Selection of a crystal by effective electron mass from crystals that contain calcium

Among 10 crystals that contain calcium, a crystal with an effective electron mass of 0.422 mₑ, within 0.020 mₑ, was sought. Candidates were calculated one after another with LDA in SIESTA 5.4.2.

The following table gives the band gap of the candidates, as found in earlier calculations.

```
candidate          band gap (eV)
Ca2BiI (P3m1)               1.57
BaCaLi2H6 (Fm-3m)           1.54
Ca3P2 (P-3m1)               0.59
Ca4SbPO (I4mm)              1.01
CaZrO3 (I4/mcm)             3.61
CaMg2BiAs (P3m1)            0.61
Ca2ScTaO6 (Fm-3m)           3.05
CaSeO4 (P6_222)             2.94
CaMg3Se4 (Pm-3m)            1.48
NaCaP (P-62m)               1.24
```

Earlier results for crystals that contain calcium had shown that those with a larger band gap mostly had a larger effective electron mass. This guided the choice of candidates. First, Ca2BiI was calculated, giving 0.599 mₑ. Since the value was above the target, the search moved to a smaller band gap with CaMg2BiAs, at 0.61 eV, which gave 0.086 mₑ. Following a straight line through the two latest results, the target lay at a band gap of about 1.24 eV. NaCaP, at 1.24 eV, was the nearest of those left and gave 0.288 mₑ. A straight line through the last two results put the target at a band gap of about 1.66 eV. Of the remaining candidates, BaCaLi2H6 (1.54 eV) came nearest and gave 0.410 mₑ. The result matched the target of 0.422 mₑ within the tolerance, so this crystal was the one sought.